Tuning the density of ZnCo2S4 (spinel) by biaxial strain in the (110) plane

The aim was to find the biaxial strain in the (110) plane at which the density of ZnCo2S4 (spinel) came to 4.858 g/cm³, within 0.010 g/cm³. The runs used PBEsol in VASP. Only a fixed set of settings was available for the simulations: -1.2, 0, +1.2 and +2.4 %.

The search began at +2.4 %, which gave 4.714 g/cm³. With the current value too low, the search drew on a basic fact: stretching a crystal usually lowers its density. Following it, the next run was made at +1.2 % and gave 4.782 g/cm³. According to a linear estimate from the last two points, the target lay at about -0.1 %. The run at 0 %, the nearest setting, gave 4.852 g/cm³. That was close enough to 4.858 g/cm³, and the search ended after three runs.